The aim is to find, among 8 crystals of space group C2, one with an effective hole mass of 0.42 mₑ (tolerance 0.07 mₑ). Candidates are calculated one by one using LDA in CP2K. Before these calculations, all geometries had been optimised using PBEsol.

Values of band gap from earlier calculations are listed for every candidate below.

```
candidate     band gap (eV)
Y2Sc2GaInN6            1.09
Sc2GaInB2N6            1.58
SiC3O8                 6.47
SiSn3O8                1.03
Ga3In2N5               0.68
YSc2In3N6              1.60
Al2Ga4SbAs4P           0.49
Cd2Si2Sb3P             0.41
```

Earlier results for crystals of space group C2 show that those with a larger band gap mostly have a larger effective hole mass, and this guided the choice of candidates.

1. Starting with Cd2Si2Sb3P, the calculated effective hole mass is 0.09 mₑ.
2. The value is below the target, so SiSn3O8 is chosen for its larger band gap of 1.03 eV. Its result is 2.19 mₑ.
3. Draw a straight line through the last two results. It reaches the target near a band gap of 0.51 eV. The closest remaining candidate is Al2Ga4SbAs4P (0.49 eV), and it gives 0.11 mₑ.
4. Taking the last two results as points on a straight line places the target at a band gap near 0.57 eV. With 0.68 eV, Ga3In2N5 is the nearest remaining candidate. It gives 0.21 mₑ.

The search ended without a match. On the results gathered and the rule that guided the search, the wanted crystal should have a band gap between 0.68 eV and 1.03 eV, but none of the untried candidates falls in that range. The closest result was that of Ga3In2N5, at 0.21 mₑ.